At which biaxial strain in the (001) plane does the mean nearest-neighbour distance of Co2NiRu2Si10 (Cm) come to 2.3314 Å, within 0.0010 Å? We answer this with PBEsol calculations in GPAW. Calculations can be run at 0, +1, +2 and +3 % and at no other settings.

Starting at +3 % gives 2.3381 Å.

It is known that stretching a crystal usually moves its atoms apart. With the value too high, the next setting is +1 %, and it gives 2.3245 Å.

A straight line through the last two runs reaches the target at about +2.0 %. The nearest available setting, +2 %, gives 2.3320 Å.

This is within tolerance of the target, so the search ends.